## Target static permittivity among crystals that contain potassium

Among 12 crystals that contain potassium, we search for one with a static permittivity of 5.8, within 0.4. Candidates are calculated one at a time with PBEsol in VASP 6.6.1.

The minimum direct gap of each candidate is known from earlier calculations:

| candidate | structure | minimum direct gap (eV) |
|---|---|---|
| KBaNbPbO6 | F-43m | 1.46 |
| K3As5O9 | P31m | 2.98 |
| K2CdH4 | I4/mmm | 2.66 |
| KBa2BrO6 | Fm-3m | 1.56 |
| KTlO | C2/m | 1.70 |
| KAgO2 | Cmcm | 1.44 |
| KPH2SeO3 | Cm | 3.93 |
| KClO3 | R3m | 5.02 |
| K2GeSnO4 | C2 | 2.64 |
| K2MgH2F2 | I4/mmm | 4.66 |
| CsKCl2 | Cmcm | 4.57 |
| K3Na2Cl5 | Immm | 4.93 |

Among crystals that contain potassium, a larger minimum direct gap has mostly gone with a lower static permittivity in earlier results. The search uses this as a guide. The first candidate is KTlO, with a static permittivity of 10.2. The value is above the target. A candidate with a larger minimum direct gap, K2GeSnO4 at 2.64 eV, gives 13.7. The result for K2GeSnO4 runs against the rule of thumb and away from the target, showing that more than the minimum direct gap counts. The search goes on. To lower the result, KPH2SeO3 is chosen for its larger minimum direct gap of 3.93 eV. It gives 6.9. The result is too high. Next is CsKCl2, whose minimum direct gap is larger (4.57 eV), giving 8.5. Against the rule of thumb, CsKCl2 moved the result away from the target. The minimum direct gap is not all that counts, and the search goes on. To lower the result, KClO3 is chosen for its larger minimum direct gap of 5.02 eV. It gives 5.7. At 5.7, KClO3 reaches the target of 5.8. In total, five runs were needed.